This search targets an effective electron mass of 0.196 mₑ (within 0.020 mₑ) among 12 crystals that contain aluminium. I calculate candidates one by one with r2SCAN+rVV10 in VASP 6.6.1. The geometries come from an earlier relaxation with PBEsol, not from the method used for the properties. The table gives the band gap of every candidate, as obtained in earlier calculations.

| candidate | structure | band gap (eV) |
|---|---|---|
| AlIn4P5 | R3m | 1.43 |
| Lu2ScAlO6 | I4/m | 4.12 |
| YAl2GaN4 | Cm | 2.60 |
| AlGaAg2Te4 | I-4 | 1.14 |
| Al5GaN6 | P3m1 | 3.98 |
| AlGaInN3 | Cmc2_1 | 1.81 |
| GaAlSb2 | I-42d | 1.09 |
| AlIn2Sb2P | Imm2 | 0.47 |
| ScAl2GaN4 | Cm | 3.53 |
| YAlO3 | R32 | 4.86 |
| Al2In3N5 | Cm | 1.08 |
| AlGa4As5 | I-4 | 1.18 |

I guide the selection by a trend seen in earlier results for crystals that contain aluminium: a larger band gap mostly comes with a larger effective electron mass.

1. I start with AlGa4As5, whose effective electron mass comes out as 0.066 mₑ.
2. The result falls short of the target. I therefore choose AlGaInN3, whose band gap is larger at 1.81 eV, and obtain 0.191 mₑ.

This crystal is the one sought, as its value is close enough to 0.196 mₑ to meet the tolerance.